Using r2SCAN in VASP, we calculate the Fermi velocity of one candidate after another from 10 crystals that contain tungsten until one comes within 0.10 ×10⁵ m/s of 5.23 ×10⁵ m/s. The crystal structures had been relaxed beforehand with another method, PBEsol. The candidates, with their known mean atomic mass, are listed in the following table.

\begin{tabular}{lrr}
\hline
candidate & structure & mean atomic mass (u) \\
\hline
TiRh2W & P4/mmm & 109.4 \\
WN & WC type & 98.9 \\
VWC2 & Pmm2 & 64.7 \\
WMo & Cmmm & 139.9 \\
WMo3 & Cmmm & 117.9 \\
NbW2Mo & Cmm2 & 139.1 \\
WGe2 & I4/mmm & 109.7 \\
NbW & Cmme & 138.4 \\
NiWSi2 & P4/mmm & 74.7 \\
NbWC & P3m1 & 96.3 \\
\hline
\end{tabular}

The choice is guided by earlier results for crystals that contain tungsten, in which those with a higher mean atomic mass mostly have a higher Fermi velocity as well.

First, WN is calculated, giving 7.54 ×10⁵ m/s. The result is above the target. We therefore move to a lower mean atomic mass and take VWC2 (64.7 u), which gives 3.10 ×10⁵ m/s. The last two results, taken on a straight line, point to a mean atomic mass of about 81.1 u. We therefore take NiWSi2, whose mean atomic mass of 74.7 u is nearest, and obtain 5.11 ×10⁵ m/s. Since the value falls short of the target, the next candidate should have a higher mean atomic mass. This is NbWC, at 96.3 u, which yields 6.65 ×10⁵ m/s. At this point the search stops. To fit, a crystal would need a mean atomic mass somewhere between 74.7 u and 96.3 u, as the rule behind the search and the values obtained so far suggest. None of the untried candidates has a mean atomic mass in that interval. The nearest value was 5.11 ×10⁵ m/s, for NiWSi2.